The question here is at which biaxial strain in the (0001) plane the mean nearest-neighbour distance of InTe (P6_3/mmc) reaches 2.836 Å, within 0.001 Å. We answer it with PBE+D3 calculations in SIESTA 5.4.2. The set of settings that can be run is fixed to -3.6, -2.4, -1.2 and 0 %.

Our first setting is 0 %, which gives 2.843 Å.

The result so far is too high. Since stretching a crystal usually moves its atoms apart, the next run moves to -1.2 %, which gives 2.835 Å. That is close enough to 2.836 Å, and the search ends after two runs.